For 11 crystals that contain chromium, PBEsol calculations in Quantum ESPRESSO determine the formation energy one crystal at a time until one matches -0.6480 eV/atom within 0.0900 eV/atom.

We already know the mean atomic mass of every candidate, as the following table shows.

```
candidate  structure  mean atomic mass (u)
Cr2O3           R-3c                 30.40
CrFeCo2N4         Cm                 35.22
Cr2B          I4/mcm                 38.27
TiCrO3           R-3                 29.57
MgCr4CoO8      F-43m                 29.94
Cr3Ga2Fe3       Amm2                 57.87
CrCuSn2O6         R3                 44.90
CrMo7N8         Pmm2                 52.23
La2CrNiO6        R-3                 48.45
Cr4Sn2CN       P-3m1                 58.93
Cr3FeS8          R-3                 39.03
```

The search draws on a trend from earlier results: crystals that contain chromium with a higher mean atomic mass mostly have a higher formation energy. For Cr2O3, the first candidate, the calculation yields -2.0133 eV/atom. To raise the value, the next candidate is CrCuSn2O6, with a higher mean atomic mass of 44.90 u. It gives -1.4495 eV/atom. The result falls short of the target. We pick CrMo7N8, with a higher mean atomic mass of 52.23 u, and obtain -0.6340 eV/atom. This is the crystal the search looks for, so the search stops.